The aim is to find the pressure at which the minimum direct gap of MnHO2 (P2_1/c) reaches 3.16 eV, to within 0.02 eV. This is answered with HSE06 calculations in VASP 6.6.1. The crystal structures were relaxed beforehand with r2SCAN, a different method from the one used for the values here. Only the settings 0, 4, 8 and 16 GPa are available for these runs.

At 16 GPa, the starting point, the result is 2.97 eV. Next is 8 GPa, which gives 3.12 eV. It was chosen because the first run, at an extreme of the range, gave a value below the target, so only one side of the range was left to search. Fitting a straight line to the last two results puts the target at roughly 5.9 GPa. The closest setting that can be used is 4 GPa, and it gives 3.22 eV. The search ends without a match. Settings 4 GPa and 8 GPa are neighbours, and their results bracket the target of 3.16 eV, yet both fall outside the tolerance. Of the two, 8 GPa comes closest, with 3.12 eV, and linear interpolation puts the target at roughly 6.4 GPa.